Search over 9 crystals of the Cu3Au type for a mean nearest-neighbour distance of 2.845 Å within 0.010 Å. Method: MS2 in GPAW, one candidate per run. The mean atomic mass, already known, is listed for each candidate:

```
candidate  mean atomic mass (u)
Cu3Pt                      96.4
Fe3Ge                      60.0
ZnPt3                     162.7
Au3Rh                     173.5
GaNi3                      61.5
MnNi3                      57.8
Zr3Cu                      84.3
MnPt3                     160.0
Ni3Si                      51.0
```

Among crystals of the Cu3Au type, a higher mean atomic mass has mostly gone with a larger mean nearest-neighbour distance in earlier results, and the choice follows this. The first run, for MnPt3, gives 2.742 Å. Too low. Next is Au3Rh, whose mean atomic mass is higher (173.5 u). Result: 2.845 Å. This matches 2.845 Å within the tolerance, so this crystal is the one looked for.